## Selecting one of the crystals that contain palladium by mean nearest-neighbour distance

Among 9 crystals that contain palladium, I searched for one with a mean nearest-neighbour distance within 0.010 Å of 2.462 Å, calculating the candidates one at a time with SevenNet-0 in SevenNet. The mean atomic mass of each candidate is already known and is listed below.

| candidate | structure | mean atomic mass (u) |
|---|---|---|
| Ni7Pd | Pmmm | 65 |
| KPdF3 | cubic perovskite | 41 |
| TiPdGe | P-62m | 76 |
| NiPd2Sb4 | Cm | 108 |
| In4Ni6AgPd | Pmm2 | 85 |
| Ni3PdSi2Ge2 | Pm | 60 |
| Cd2Pd | I4/mcm | 110 |
| NiPdPb | P4/nmm | 124 |
| NiPdRu2Si4 | Pm | 60 |

I relied on a trend seen in earlier results for crystals that contain palladium: where the mean atomic mass is higher, the mean nearest-neighbour distance is mostly larger as well.

1. I started with NiPd2Sb4, which gives 2.656 Å.
2. The result lies above the target, so the next candidate was TiPdGe, with a lower mean atomic mass of 76 u. Its result is 2.583 Å.
3. Too high, so I looked for a lower mean atomic mass and took NiPdRu2Si4 (60 u). The result is 2.415 Å.
4. A straight line through the last two results puts the target at a mean atomic mass of about 64 u. Of the remaining candidates, Ni7Pd comes closest (65 u), and it gives 2.458 Å.

This is the crystal sought, with a value that matches 2.462 Å within the tolerance.